Let's find the strain along [100] under uniaxial stress at which the mean nearest-neighbour distance of CsReN2F2 (C2/c) hits 1.9973 Å, within 0.0008 Å. We use VASP with PBEsol for each run. The settings we can run are -2, -1, 0, +1 and +2 %, and those are the only ones available to us.

A first run at 0 % gives 2.0128 Å.

Here the physics tells us where to go: stretching a crystal usually moves its atoms apart. Our value is too high, so we step to -2 % and get 1.9974 Å. That is within the tolerance of the target, so the search ends here.